**Screening films with (100) faces by band gap**

Among 11 films with (100) faces, one with a band gap of 4.998 eV is sought. The tolerance is 0.200 eV. Candidates are calculated one after the other with r2SCAN in GPAW. Earlier calculations supply the mean nearest-neighbour distance. The table gives it for every candidate.

| candidate | crystal structure | film | mean nearest-neighbour distance (Å) |
|---|---|---|---|
| CaPd2As2(100) | I4/mmm | 4.3 Å | 2.5235 |
| ZrSiS(100) | P4/nmm | 5.3 Å | 2.5593 |
| Na2TeO3(100) | Pma2 | 21.2 Å | 2.0225 |
| Cd3Se2S(100) | I-4m2 | 6.5 Å | 2.5525 |
| LaRhGe3(100) | I4mm | 4.4 Å | 2.6094 |
| HfO2(100) | P4_2/nmc | 7.1 Å | 2.0134 |
| Cd2SeS(100) | Pmn2_1 | 8.4 Å | 2.5196 |
| AlGa2SbAs2(100) | I-4m2 | 8.2 Å | 2.4772 |
| GaSb(100) | I-4m2 | 8.2 Å | 2.7959 |
| RuB2(100) | Pmmn | 5.7 Å | 1.8497 |
| SiGeO4(100) | P2_1 | 4.3 Å | 1.6533 |

Earlier results cover films with (100) faces. In them, a smaller band gap usually accompanies a larger mean nearest-neighbour distance. That trend guides which candidate comes next. The opening candidate is GaSb(100), with a result of 0.000 eV. Too low. The next pick is RuB2(100), whose mean nearest-neighbour distance is smaller, at 1.8497 Å. The result is 0.000 eV. This lies below the target. The search moves to a smaller mean nearest-neighbour distance. The candidate is SiGeO4(100) (1.6533 Å), and it gives 4.942 eV. That is the crystal looked for. No further candidates are needed.